My aim was to find the biaxial strain in the (001) plane for which the mean nearest-neighbour distance of MgGa2GeN4 (I-4) comes to 1.933 Å with an accuracy of 0.001 Å. I did this with PET-OMat-S in UPET. I could only run the calculations at -0.75, 0, +0.75 and +1.5 %.

I started at 0 % and got 1.938 Å.

The value so far was too high. Since stretching a crystal usually moves its atoms apart, I moved to −0.75 %, which gave 1.933 Å.

Since this lies within the tolerance, I took it as the final result and stopped.